Here the share of Mg replaced by Zn is varied until the calculated volume per atom of MgO (rock salt) lies within 0.03 Å³ of 10.00 Å³. All runs use PBE in GPAW. Calculations are limited to a fixed set of settings, namely 0, 25, 50, 75 and 100 %.

The first run, at 50 %, gives 9.89 Å³. Because the result is too low and one run cannot tell which way to go, 100 % is tried as a second setting, giving 10.12 Å³. Following a straight line through the previous two runs, the target should lie near 74 %. The nearest setting that can be used is 75 %, and it yields 10.01 Å³. The result is within the tolerance, so the workflow accepts it and stops the search.